This section locates, by r2SCAN calculations in the unnamed code, the strain along [1-100] under uniaxial stress for which the maximum zone-centre phonon frequency without LO shift of WN2 (P-6m2) equals 1083.5 cm⁻¹ within 0.6 cm⁻¹. Calculations are available only at -1, 0, +1 and +2 %.

Starting at +1 %, we obtain 1079.2 cm⁻¹.

With the value too low and only one point available, the direction is unclear. A second run at 0 % gives 1083.3 cm⁻¹. The result meets the target of 1083.5 cm⁻¹ within the tolerance, ending the search after two runs.